### Selection of crystals of space group P-6m2 by density

Question: which of 12 crystals of space group P-6m2 has a density of 6.36 g/cm³, within 0.20 g/cm³? Method: LDA in CP2K, one candidate per run. Each candidate is listed below with its mean atomic mass, which is already known.

```
candidate,mean atomic mass (u)
Mg2MoBrN2,42
In2CdSnO6,56
In2B2AsN3,46
Zn2IBr3,83
Sc2AlP3,35
AlP5N6,22
GaTlTeSe,120
La2Ni2I,104
InSe,97
In2SeS,85
BiSbTe4,140
Cd4P2Se,84
```

For crystals of space group P-6m2, the mean atomic mass and the density mostly rise together. Earlier results show this. The choice of the next candidate follows it. The search starts with La2Ni2I. The result is 7.12 g/cm³. Too high. In2SeS is chosen next for its lower mean atomic mass of 85 u. The result is 5.31 g/cm³. The last two points, joined by a straight line, reach the target near a mean atomic mass of 96 u. InSe is the nearest candidate left (97 u). It gives 5.70 g/cm³. Search closed without a match after three runs. The results so far and the search rule put the wanted mean atomic mass between 97 u and 104 u. No untried candidate has a mean atomic mass in that interval. The closest result was that of InSe, at 5.70 g/cm³.